**Screening of crystals that contain scandium for a target minimum direct gap**

To identify a crystal with a minimum direct gap of 5.156 eV (tolerance 0.100 eV) among 10 crystals that contain scandium, mBJ calculations were run in VASP for one candidate at a time. Prior to these calculations, the structures were relaxed with LDA.

For all candidates, the mean atomic mass had been determined previously. The values are listed below.

```
candidate	structure	mean atomic mass (u)
YSc2In2N5	R3m	47.85
ScAgO2	R-3m	46.21
NaScO2	R-3m	24.99
ScIn3N4	Cm	55.68
KScO2	R-3m	29.01
ScGa2InO6	R3	39.52
LuScO3	P3m1	53.58
RbScO2	R-3m	40.61
Ba2ScGaO4F2	I4/mmm	49.13
Sc3In2N5	Immm	43.45
```

Earlier results for crystals that contain scandium had shown a tendency for those with a higher mean atomic mass to have a smaller minimum direct gap, and the search made use of this. The first candidate was Sc3In2N5, for which the minimum direct gap came out as 2.037 eV. Since the value fell short of the target, the next candidate had a lower mean atomic mass. This was NaScO2 (24.99 u), which gave 6.157 eV. Fitting a straight line to the last two points gave a mean atomic mass of roughly 29.48 u for the target. The candidate nearest to this, KScO2 (29.01 u), gave 5.697 eV. The next candidate, ScGa2InO6, was chosen for its higher mean atomic mass of 39.52 u, because the previous value was too high. It gave 5.235 eV. With this result, the crystal that was looked for had been found.